We are given 10 crystals that contain indium and wish to find one whose formation energy lies within 0.0900 eV/atom of −2.4393 eV/atom. The formation energy is computed for a single candidate at a time, with SevenNet-l3i5 in SevenNet 0.13.0. For each candidate the mean nearest-neighbour distance has been calculated before, and the values are listed in the table.

| candidate | structure | mean nearest-neighbour distance (Å) |
|---|---|---|
| ZrHfIn2Si2 | P-3m1 | 2.8623 |
| Li2ScInO4 | I-4m2 | 2.1457 |
| AlIn2N3 | R3 | 2.0117 |
| LiInSi2O6 | C2/c | 1.7224 |
| In4AsP3 | P3m1 | 2.5964 |
| AlGa3In2Sb6 | Cm | 2.7226 |
| YGaInN3 | I4mm | 2.1562 |
| Rb6AlInO6 | Cm | 2.2940 |
| Al3InN4 | Cmmm | 2.0829 |
| GaInAsP | P3m1 | 2.4700 |

Previous results for crystals that contain indium suggest that a larger mean nearest-neighbour distance generally accompanies a higher formation energy. The choice of candidate is guided by this.

The search opens with Al3InN4, which gives −0.6978 eV/atom. Too high, so a smaller mean nearest-neighbour distance is wanted. We take LiInSi2O6 (1.7224 Å), which yields −2.4137 eV/atom. That matches the target of −2.4393 eV/atom, so this crystal is the one sought.